The question is which pressure brings the minimum direct gap of CO2 (R-3c) to 8.67 eV, within 0.02 eV. Runs with HSE06+D3 in VASP are used to find it. The available runs cover the settings 0, 1, 2, 3 and 4 GPa. No other setting can be run.

Starting at 0 GPa, the calculation returns 8.46 eV.

The first run was made at an extreme setting. Its result was too low. This left only the settings on one side as candidates. The next choice was 2 GPa, which gave 8.67 eV.

The target was 8.67 eV, and this result lies within the tolerance. The search therefore ends.